Screening crystals that contain scandium by maximum zone-centre phonon frequency without LO shift

This search asks which of 15 crystals that contain scandium has a maximum zone-centre phonon frequency without LO shift of 267.5 cm⁻¹, within 20.0 cm⁻¹. We calculate the maximum zone-centre phonon frequency without LO shift with PET-OMat-S in UPET 0.3.1, one candidate at a time.

The following table gives the known mean atomic mass for all candidates.

| candidate | structure | mean atomic mass (u) |
|---|---|---|
| ScInPt2 | Heusler | 137 |
| Sc4InBAs6 | P3m1 | 63 |
| ScTaPb2O6 | Amm2 | 74 |
| ScIn5N6 | P31m | 59 |
| Sc7InN8 | R-3m | 34 |
| ScVPb2O6 | P4/mmm | 61 |
| ScTaFe3Pt3 | P-4m2 | 122 |
| YScSb4 | Amm2 | 103 |
| ScTaPb2O6 | P4/mmm | 74 |
| Sc3MoN | Pm-3m | 49 |
| ScAl3C3 | P-6m2 | 23 |
| YScGa2N4 | P2/m | 41 |
| Sc2Nb2AgAu | Cm | 97 |
| Sc5GaN6 | P-6m2 | 32 |
| ScGeSbS4 | Cmme | 53 |

This trend holds for crystals that contain scandium in earlier results: as the mean atomic mass gets higher, the maximum zone-centre phonon frequency without LO shift mostly gets lower. It guides which candidate comes next.

The search begins with ScVPb2O6, which gives 704.1 cm⁻¹.

Since the value is too high, we move to a higher mean atomic mass and calculate ScInPt2 (137 u), which yields 203.9 cm⁻¹.

A straight line through the last two results puts the target at a mean atomic mass of about 127 u. Among the remaining candidates, ScTaFe3Pt3 comes nearest (122 u), and it gives 246.4 cm⁻¹.

The last two results, joined by a straight line, point to a mean atomic mass of about 115 u. Of the candidates left, YScSb4 lies closest with 103 u. It gives 162.2 cm⁻¹.

Against the rule of thumb, YScSb4 lands further from the target. The mean atomic mass alone does not decide the outcome. To raise the value, the next candidate is Sc2Nb2AgAu, with a lower mean atomic mass of 97 u. It gives 269.3 cm⁻¹.

This is the crystal the search looks for, so the search stops.